For Si2GeSn (R3m), the biaxial strain in the (0001) plane is sought at which the density of states near the Fermi level comes to 0.084 states/eV per atom (within 0.005 states/eV per atom). Calculations with PBEsol in GPAW were used for this. Calculations can be carried out at -3.6, -2.4, -1.2 and 0 % only.

A first calculation was made at 0 %, giving 0.072 states/eV per atom. A result that is too low at the edge of the range leaves only one direction open. Accordingly, -1.2 % was chosen next, giving 0.098 states/eV per atom. The closest result is 0.072 states/eV per atom, obtained with 0 %, and it is still outside the tolerance. The target of 0.084 states/eV per atom lies between the results for -1.2 % and 0 %, which are neighbouring settings, so no further setting can be tried. Linear interpolation gives about -0.6 % as the point where the target would be reached.